## Tuning the mean nearest-neighbour distance of SbP (single layer) by biaxial strain in its plane

The aim is to find the biaxial strain in its plane that gives SbP (single layer) a mean nearest-neighbour distance of 2.497 Å, to within 0.001 Å. Runs with PBE in Quantum ESPRESSO settle the question. Runs are available only at the following settings: 0, +1.5, +3 and +4.5 %.

The first run, at 0 %, gives 2.469 Å. So far the result is too low. It is known that stretching a crystal usually moves its atoms apart, which points the search toward +1.5 %. That run gives 2.479 Å.

A straight line through the last two runs reaches the target at about +4.2 %. The nearest available setting is +4.5 %, which gives 2.497 Å. The result lies within the tolerance, and the search is finished.